### Finding the pressure that gives TiO2 (I4_1/amd) the wanted density

At which pressure does the density of TiO2 (I4_1/amd) reach 3.935 g/cm³, within 0.005 g/cm³? I ran Buckingham calculations in LAMMPS to find out. For this check, the available settings are 0, 1.5, 3 and 4.5 GPa, so the answer has to come from one of those.

First run at 0 GPa: 3.900 g/cm³. Pressure raises the density. Given that the value is too low, 3 GPa is the sensible next setting, and it gives 3.969 g/cm³. The last two runs, joined by a straight line, hit the target at roughly 1.5 GPa. 1.5 GPa is the nearest setting I can use, and it gives 3.935 g/cm³. Done. At 1.5 GPa the result is 3.935 g/cm³, within range of 3.935 g/cm³, after three runs.